We look for the strain along [010] under uniaxial stress that brings the volume per atom of Os2P2NCl (Pc) to 13.52 Å³, allowing a tolerance of 0.01 Å³. The calculations use LDA in VASP. Since calculations could be done at -2.25, -1.5, -0.75 and 0 % only, the question must be answered among these values.

A first calculation at 0 % yields 13.64 Å³. The value so far is too high. Since stretching a crystal usually gives it more volume, the next setting to try is -1.5 %, which gives 13.52 Å³. That is close enough to 13.52 Å³, and the search stops after two runs.